Target: a lattice parameter a of 2.9174 Å for B2PN (P-6m2), within 0.0010 Å. Setting varied: pressure. Each run is calculated with rev-vdW-DF2 in VASP 6.6.1. Only the settings 0, 1.5, 3, 4.5 and 6 GPa are supported for runs.

The initial run is made at 0 GPa and gives 2.9198 Å. The current value is too high. Since pressure usually shortens the lattice parameters, the next run uses 1.5 GPa, which gives 2.9134 Å. Between 0 GPa and 1.5 GPa the result passes the target of 2.9174 Å, but both values stay outside the tolerance and no further setting is available. The best result is 2.9198 Å, at 0 GPa. A straight line through the two results reaches the target at about 0.6 GPa.